CaZrO3 (cubic perovskite): the pressure that gives the wanted mean nearest-neighbour distance

At which pressure does the mean nearest-neighbour distance of CaZrO3 (cubic perovskite) come to 2.180 Å, within 0.001 Å? This is determined with LDA in GPAW. No settings other than 0, 1.5, 3 and 4.5 GPa were considered in the runs.

A first run at 0 GPa gives 2.192 Å. So far the value is too high. 1.5 GPa is tried next, since pressure usually brings the atoms closer together. It gives 2.186 Å. The target is estimated at about 3.0 GPa by a straight line through the last two points. A run at 3 GPa, the nearest available setting, gives 2.180 Å. This is within the tolerance, and the search is ended.